Question: which of 16 crystals of two elements has a band gap of 1.91 eV, within 0.30 eV? The band gap is calculated for one candidate at a time with r2SCAN+D4 in the unnamed code. Mean nearest-neighbour distance of each candidate, from earlier calculations:

```
candidate           mean nearest-neighbour distance (Å)
GaP (wurtzite)                                    2.349
SiC (zinc blende)                                 1.882
CaF2 (fluorite)                                   2.351
CaF2 (Pnnm)                                       2.242
InBi (zinc blende)                                2.914
CaF2 (P6_3/mmc)                                   2.359
GaAs (wurtzite)                                   2.441
CF4 (C2/c)                                        1.324
MgF2 (rutile)                                     1.975
GaSb (wurtzite)                                   2.640
CaF2 (rutile)                                     2.242
SiC (P6_3mc)                                      1.881
SiO2 (rutile)                                     1.758
CdS (zinc blende)                                 2.536
CaF2 (Pnma)                                       2.306
ZnS (P6_3mc)                                      2.325
```

The choice of candidate relies on earlier results for crystals of two elements, in which a larger mean nearest-neighbour distance mostly came with a smaller band gap.

First candidate: SiO2, with a band gap of 6.61 eV. The result is too high. The next candidate is CaF2 (Pnnm), with a larger mean nearest-neighbour distance of 2.242 Å. It gives 7.62 eV. CaF2 (Pnnm) does not follow the rule of thumb: its result is further from the target. Other factors besides the mean nearest-neighbour distance play a part. A larger mean nearest-neighbour distance should lower the result. Candidate InBi (2.914 Å) gives 0.00 eV. From a linear estimate the target lies at a mean nearest-neighbour distance of about 2.746 Å. GaSb, with 2.640 Å, comes nearest of those left and gives 0.45 eV. A smaller mean nearest-neighbour distance should raise the result. Candidate GaAs (2.441 Å) gives 1.06 eV. Being below the target, this result points to a crystal with a smaller mean nearest-neighbour distance. GaP, whose mean nearest-neighbour distance is 2.349 Å, gives 1.77 eV. The target was 1.91 eV, and this crystal meets it. Search stopped after six runs.